Among 15 crystals that contain magnesium, we look for a crystal whose volume per atom equals 14.15 Å³ within 1.00 Å³. Each candidate is calculated in turn with PBE in VASP. The table collects the mean atomic mass of the candidates, which we know before starting.

| candidate | structure | mean atomic mass (u) |
|---|---|---|
| MgMnTe2 | P-3m1 | 83.6 |
| MgCdTe2 | I-42d | 98.0 |
| MgSn2O3 | P3m1 | 51.6 |
| BaMgTe4 | P2_1/c | 112.0 |
| Li3Mg2 | C2/m | 13.9 |
| MgCd3S4 | Amm2 | 61.2 |
| Mg2SO | P4/mmm | 24.2 |
| Mg2WB6 | P6/mmm | 33.0 |
| Mg2ZnHgTe3Se | Aem2 | 97.0 |
| Mg2GeSnO6 | Cc | 33.6 |
| MgAl2O4 | spinel | 20.3 |
| MgNi3CuP10 | R3m | 38.2 |
| K2MgPbO4 | F-43m | 46.7 |
| LuMg | CsCl type | 99.6 |
| LiMgH3 | R3c | 6.9 |

We rely on earlier results for crystals that contain magnesium, in which a higher mean atomic mass mostly accompanies a larger volume per atom, to select among the candidates. The first candidate, MgCd3S4, gives 25.30 Å³. To bring the value down, we select MgAl2O4, whose mean atomic mass of 20.3 u is lower, and obtain 9.72 Å³. The last two results place the target at a mean atomic mass of about 31.9 u on a straight line. Nearest among the remaining crystals is Mg2WB6 (33.0 u), which gave 9.28 Å³. For Mg2WB6, the value departs from the target instead of approaching it, so mean atomic mass only partly guides the choice. We proceed with further candidates. Since the result is too low, the next candidate has a higher mean atomic mass. For K2MgPbO4 (46.7 u), we obtain 23.64 Å³. The straight line through the last two results meets the target at a mean atomic mass of about 37.6 u, so MgNi3CuP10, with 38.2 u, comes next. It gives 17.33 Å³. A linear estimate from the last two points suggests a mean atomic mass near 33.9 u. The closest remaining candidate is Mg2GeSnO6, at 33.6 u, giving 13.23 Å³. This crystal therefore matches the target of 14.15 Å³, and the search stops after six runs.